Selection of films that contain indium by work function

This search looked among 13 films that contain indium for one with a work function of 4.348 eV, within 0.040 eV. Candidates were calculated one after another using PBEsol in the unnamed plane-wave code. Before the search, the mean nearest-neighbour distance of each candidate was already known from earlier calculations:

```
candidate,crystal structure,film,mean nearest-neighbour distance (Å)
La2GaIn(110),P4/mmm,5.4 Å,3.241
InNiAg(100),I4mm,4.7 Å,2.602
MgAl3In2(010),–,"7 Å, In at the surface",2.835
In4Ni(110),Ccce,5.4 Å,2.576
In3SbTe2(100),Immm,6.5 Å,2.942
InP(001),rock salt,8.2 Å,2.691
Li4InAg2Bi(11-20),R3m,9.3 Å,2.740
CrIn2TeO8(010),Cmmm,6.9 Å,1.957
Ga3In2Sb5(11-20),R3m,6.7 Å,2.698
Hf2In5(100),P4/mbm,15.3 Å,2.969
GaInP2(11-20),R-3m,5.6 Å,2.535
Al4In8Cu3Ag3(100),–,"10 Å, Al at the surface",2.643
InBSbN(11-20),R3m,5.4 Å,1.822
```

For films that contain indium, earlier results indicated that the work function is mostly smaller where the mean nearest-neighbour distance is larger. This was used to pick candidates.

The search began with InP(001), whose work function came out as 4.851 eV. Being too high, this pointed to a crystal with a larger mean nearest-neighbour distance. The choice was In3SbTe2(100), with 2.942 Å, and it gave 4.333 eV. The search ended here, since this crystal was the one being looked for.